Search among crystals of three elements for a target minimum direct gap

This page records a search among 11 crystals of three elements for a minimum direct gap of 1.81 eV, within 0.10 eV. Each candidate is calculated in turn with PBE+D3(BJ) in CP2K.

From earlier calculations, the following values of formation energy are available for the candidates:

| candidate | structure | formation energy (eV/atom) |
|---|---|---|
| BaNa2S2 | P-3m1 | −1.62 |
| Zn5CdS6 | Amm2 | −0.53 |
| KNaCl2 | R-3m | −2.06 |
| GeSnS4 | P2/m | −0.38 |
| ZnSnO2 | P4mm | −1.09 |
| Al3As2P | I-4m2 | −0.49 |
| Cs3BiCl6 | Fm-3m | −1.74 |
| Al4As3P | P-4m2 | −0.48 |
| B2PN | P-4m2 | −0.39 |
| In2CdSe4 | I-4 | −0.55 |
| Cd3Te2Se | P3m1 | −0.40 |

Earlier results for crystals of three elements show that those with a higher formation energy mostly have a smaller minimum direct gap. This was used to guide the choice of candidates.

1. First, Al4As3P is tried, giving 1.51 eV.
2. With the result below the target, In2CdSe4 is calculated next, as its formation energy of −0.55 eV/atom is lower. This yields 0.88 eV.
3. For In2CdSe4, the value moved away from the target, contrary to the rule of thumb. The formation energy is therefore not the only factor, and the search goes on. With the result below the target, ZnSnO2 is calculated next, as its formation energy of −1.09 eV/atom is lower. This yields 1.81 eV.

The search is complete at this point. The crystal sought is this one, found after three runs.